A crystal with a specified formation energy from among crystals that contain vanadium

The aim was to identify, among 13 crystals that contain vanadium, a crystal whose formation energy is -1.69 eV/atom to within 0.08 eV/atom, with each candidate calculated in turn by LDA in CP2K.

For each candidate, the table below gives the mean nearest-neighbour distance obtained in earlier calculations.

```
candidate,structure,mean nearest-neighbour distance (Å)
VSnS4,P2/m,2.376
VInSi2O8,I-4m2,1.687
V2GaC,P6_3/mmc,2.153
V2CN,P4/mmm,2.032
VSe2,CdI2 type,2.445
NaVAgF6,F-43m,2.001
V2O3,R-3c,1.928
TiVB2,P4/mmm,2.158
VCrAs2,Pmc2_1,2.370
VCdO3,Cmmm,1.867
V3S2,R32,2.244
VSnBC,R3m,1.987
VN,WC type,2.028
```

For crystals that contain vanadium, earlier results indicate that the formation energy is mostly higher where the mean nearest-neighbour distance is larger. We use this to guide the choice.

The first candidate is V2CN, with a calculated formation energy of -1.02 eV/atom. As the result is too high, VCdO3 was taken next because of its smaller mean nearest-neighbour distance, 1.867 Å, and it gives -1.69 eV/atom. The search therefore ends with this crystal, which is the one that was sought.